# The strain along [100] under uniaxial stress at which Ta2O5 (Pmmn) attains a prescribed minimum direct gap

The aim is to find the strain along [100] under uniaxial stress at which the minimum direct gap of Ta2O5 (Pmmn) reaches 2.661 eV within 0.004 eV. Each run uses WC in SIESTA. All crystal structures had previously been relaxed using PBEsol. Only the settings -1, -0.5, 0, +0.5 and +1 % are available for calculation.

The search starts at 0 %, which gives 2.669 eV. Too high a value results. A second run at -0.5 % is made to find the direction and gives 2.689 eV. The direction was wrong. The run at +0.5 % on the other side gives 2.649 eV. No available setting meets the target of 2.661 eV within the tolerance. The target falls between the results for 0 % and +0.5 %, which are adjacent settings. Of these two, 0 % comes closest, with 2.669 eV. Linear interpolation places the target at about +0.20 %.

The runs described above are summarized below in the order in which they were performed.

| strain (%) | minimum direct gap (eV) |
|---|---|
| 0 | 2.669 |
| -0.5 | 2.689 |
| 0.5 | 2.649 |